The goal is a crystal with an effective electron mass of 0.30 mₑ. A deviation of up to 0.02 mₑ is accepted. There are 13 crystals that contain gallium to choose from. We calculate them one by one with LDA in VASP. All structures were first relaxed with PBE. The calculations here used those structures.

Earlier calculations provide the minimum direct gap for each candidate, as listed in the table.

```
candidate           minimum direct gap (eV)
Ga2SiO5 (Pnma)                          3.1
Al3GaIn2N6 (P3m1)                       1.0
Al3GaO6 (Cm)                            3.6
AlGaSeO6 (P-42_1m)                      0.4
Al3Ga2AsP4 (R3m)                        1.2
AlGa2In2P5 (R3m)                        0.7
Ga4Te2SeS (Pm)                          1.1
Al3GaB2As6 (Cm)                         0.3
AlGaWO6 (P-42_1m)                       1.2
Al3GaS6 (R3)                            1.9
Al3GaIn2P6 (P3m1)                       1.0
Y2GaInO6 (P-6m2)                        2.4
ScGaO3 (R32)                            3.6
```

Earlier results for crystals that contain gallium show that those with a larger minimum direct gap mostly have a larger effective electron mass. This guides the choice of candidate. The first candidate is AlGaWO6. Its effective electron mass comes out at 0.70 mₑ. The result is too high. We turn to a smaller minimum direct gap and choose Al3GaB2As6 (0.3 eV). It yields 0.22 mₑ. The last two results define a straight line. It meets the target at a minimum direct gap of about 0.4 eV. AlGaSeO6, at 0.4 eV, is nearest among those left. It yields 0.26 mₑ. Since the result is too low, AlGa2In2P5 comes next. Its minimum direct gap of 0.7 eV is larger. The calculation gives 0.08 mₑ. AlGa2In2P5 does not follow the rule of thumb. Its result is further from the target. Other factors besides the minimum direct gap must matter. We go on. Since the result is too low, Ga4Te2SeS comes next. Its minimum direct gap of 1.1 eV is larger. The calculation gives 0.30 mₑ. This meets the target of 0.30 mₑ, so the search ends here.